### Which value of the biaxial strain in the (0001) plane gives GaAs (wurtzite) the wanted strain normal to the plane

We sought the biaxial strain in the (0001) plane at which the strain normal to the plane of GaAs (wurtzite) reaches 0.4 %, within 0.1 %. The strain normal to the plane was calculated with PBE in the unnamed code. Only -2.4, -1.2, +1.2 and +2.4 % are available as settings for the runs.

At +2.4 %, the result is -0.7 %.

The current result is too low. Because a crystal that is stretched in a plane usually gets thinner across it, the search moved to +1.2 %, which gave -0.4 %.

A straight line through the last two runs points to about -2.0 %. The run at -2.4 %, the nearest setting, gives 0.9 %.

A straight line through the last two runs reaches the target at about -1.0 %. The nearest available setting is -1.2 %, which gives 0.4 %.

This meets the target within the tolerance. The search required four runs.